We want a crystal with an elastic constant C11 of 372.4 GPa, give or take 10.0 GPa, from a set of 10 crystals of three elements. Each candidate gets its own LDA calculation in VASP.

We have the mean nearest-neighbour distance for all candidates from earlier calculations. They are listed here.

```json
[
  {"candidate": "Co2NiGe2", "structure": "P3m1", "mean nearest-neighbour distance (Å)": 2.307},
  {"candidate": "YAl3N4", "structure": "Pm-3m", "mean nearest-neighbour distance (Å)": 2.162},
  {"candidate": "Sc3InN4", "structure": "Pm-3m", "mean nearest-neighbour distance (Å)": 2.243},
  {"candidate": "LiAuSn2", "structure": "P-3m1", "mean nearest-neighbour distance (Å)": 2.697},
  {"candidate": "ZnCdTe2", "structure": "P-4m2", "mean nearest-neighbour distance (Å)": 2.656},
  {"candidate": "Ca2MgO3", "structure": "P-3m1", "mean nearest-neighbour distance (Å)": 2.249},
  {"candidate": "MgZn3Se4", "structure": "Pm-3m", "mean nearest-neighbour distance (Å)": 2.635},
  {"candidate": "SrZrO3", "structure": "cubic perovskite", "mean nearest-neighbour distance (Å)": 2.221},
  {"candidate": "MoTeSe", "structure": "P-6m2", "mean nearest-neighbour distance (Å)": 2.606},
  {"candidate": "Zn2SeS", "structure": "P4/mmm", "mean nearest-neighbour distance (Å)": 2.550}
]
```

In earlier results for crystals of three elements, the elastic constant C11 was mostly lower where the mean nearest-neighbour distance was larger. This helps decide which candidate to try.

We start with YAl3N4 and get 409.9 GPa. The result is too high. We move to SrZrO3, whose mean nearest-neighbour distance is larger at 2.221 Å, and get 371.7 GPa. This crystal meets the target, and we stop.